Candidates for a given Young's modulus among crystals of space group F222

Among 11 crystals of space group F222, a crystal with a Young's modulus of 167 GPa, within 7 GPa, is sought. Candidates are calculated one after the other with SevenNet-l3i5 in SevenNet 0.13.0. Values of formation energy from earlier calculations are given below for each candidate.

| candidate | formation energy (eV/atom) |
|---|---|
| HfTiSi4 | -0.5435 |
| Cd2AuPtPb2 | -0.1650 |
| TiVSi4 | -0.5305 |
| TiVGe4 | -0.2821 |
| VSiGe | -0.2973 |
| ScTaGe4 | -0.3800 |
| TiNbSi4 | -0.5703 |
| TiTaSi2Ge2 | -0.4193 |
| Cd2NiAuPb2 | -0.0121 |
| MoSiGe | -0.2675 |
| TiWSi2Ge2 | -0.3257 |

For crystals of space group F222, it is known from earlier results that a higher formation energy mostly goes with a lower Young's modulus. Candidates are chosen with this in mind. A first calculation was made for VSiGe, giving 204 GPa. The last result lies above the target, which points to a crystal with a higher formation energy. Cd2AuPtPb2, at -0.1650 eV/atom, produces 30 GPa. A linear estimate from the last two results places the target near a formation energy of -0.2692 eV/atom. The closest remaining candidate is MoSiGe, at -0.2675 eV/atom, for which 167 GPa was obtained. Since this crystal meets the target, it is taken as the result of the search, which required three runs.